## Selecting point defects in crystals that contain zinc by their defect formation energy

Calculations with PBE in VASP were used to find which of 11 point defects in crystals that contain zinc has a defect formation energy of 3.11 eV, within 0.10 eV. We calculated one candidate at a time. The table below lists the outward shift of the neighbours of each candidate, taken from earlier calculations.

| candidate | crystal structure | defect | mean outward shift of neighbours (Å) |
|---|---|---|---|
| ZnAl2Se4 | I-4 | Zn vacancy, cell of 34 atoms | -0.086 |
| ZnCdSeS | P3m1 | Cd vacancy (site 1 of 3), cell of 35 atoms | -0.276 |
| ZnCdTe2 | R3m | Te vacancy (next to 1 Cd and 3 Zn), cell of 27 atoms | 0.007 |
| Zn3CdO4 | P3m1 | Zn vacancy (site 3 of 3), cell of 31 atoms | 0.207 |
| Zn4S3O | P-43m | Zn vacancy, cell of 31 atoms | 0.036 |
| Zn5CdO6 | P3m1 | Zn vacancy (site 3 of 5), cell of 35 atoms | 0.305 |
| ZnHgTeSe | Pmm2 | Te vacancy, +0.5% biaxial strain in the (100) plane, cell of 31 atoms | -0.120 |
| ZnCdO2 | P3m1 | Cd vacancy, cell of 35 atoms | 0.072 |
| ZnSiN2 | P3m1 | N-on-Si antisite, cell of 36 atoms | -0.001 |
| MgZn4CdO6 | Cm | Zn vacancy (site 2 of 4), cell of 23 atoms | 0.158 |
| ZnTe | I-4m2 | Zn-on-Te antisite, −1% biaxial strain in the (001) plane, cell of 32 atoms | -0.228 |

Among point defects in crystals that contain zinc, a larger outward shift of the neighbours mostly goes with a higher defect formation energy, according to earlier results. We use this to guide the search. For the first candidate, the Zn vacancy in MgZn4CdO6, the defect formation energy came out as 5.45 eV. To lower the result, the next candidate needed a smaller outward shift of the neighbours. The Te vacancy in ZnHgTeSe, with -0.120 Å, gave 1.25 eV. With the result below the target, we turned to the Cd vacancy in ZnCdO2, whose outward shift of the neighbours of 0.072 Å is larger. It yielded 4.51 eV. The last two results define a straight line that reaches the target at an outward shift of the neighbours of about -0.010 Å. The nearest remaining candidate, the N-on-Si antisite in ZnSiN2 with -0.001 Å, gave 3.15 eV. It is therefore the crystal that was looked for. The search required four runs.